At which biaxial strain in the (110) plane does the density of AlP (zinc blende) reach 2.396 g/cm³, within 0.005 g/cm³? To answer this, calculations with WC in GPAW are run at several settings. The calculations, however, can only be carried out at -1.6, -0.8, 0, +0.8 and +1.6 %, and at no other settings.

At 0 %, the initial run gives a value of 2.348 g/cm³. The result up to this point is too low. It is known that stretching a crystal usually lowers its density, so the setting has to be shifted accordingly, and with -1.6 % the calculation gives 2.398 g/cm³. That is within the tolerance around the target of 2.396 g/cm³, which brings the search to an end. An interpolation between the runs places the setting for exactly 2.396 g/cm³ at about -1.536 %.